### Setting the pressure for a target lattice parameter a in WMoO6 (Cmm2)

For WMoO6 (Cmm2), the goal is a lattice parameter a of 10.799 Å, with a tolerance of 0.009 Å. The setting to vary is the pressure, and each run is a PBE calculation in VASP. The available runs cover 0, 3, 6 and 9 GPa and nothing in between.

A first run at 6 GPa returns 10.683 Å. The value so far is too low. Since pressure usually shortens the lattice parameters, the next setting to try is 0 GPa, which gives 10.804 Å. With the target reached within the tolerance, no further runs are needed. In total the search took two runs. To hit 10.799 Å exactly, interpolation between the runs suggests a setting of about 0.25 GPa.